Calculations with PBEsol in VASP 6.6.1 are used to determine the share of In replaced by Al at which In2PO5 (P-1) has a formation energy of −1.96 eV/atom, within 0.03 eV/atom. Calculations are available only at 0, 25, 50, 75 and 100 %, so the question can be answered only for these settings.

Starting at 75 %, the calculation returns −2.55 eV/atom. The value is too low. Since one run alone does not indicate the direction, a second calculation follows at 25 %, yielding −2.09 eV/atom. Drawing a straight line through the two most recent results puts the target near 11 %. The closest setting that can be used, 0 %, yields −1.96 eV/atom. With this value inside the tolerance, no further runs are needed.

In order of execution, the runs are summarized in the table below.

```json
[
  {"share replaced (%)": 75, "formation energy (eV/atom)": -2.55},
  {"share replaced (%)": 25, "formation energy (eV/atom)": -2.09},
  {"share replaced (%)": 0, "formation energy (eV/atom)": -1.96}
]
```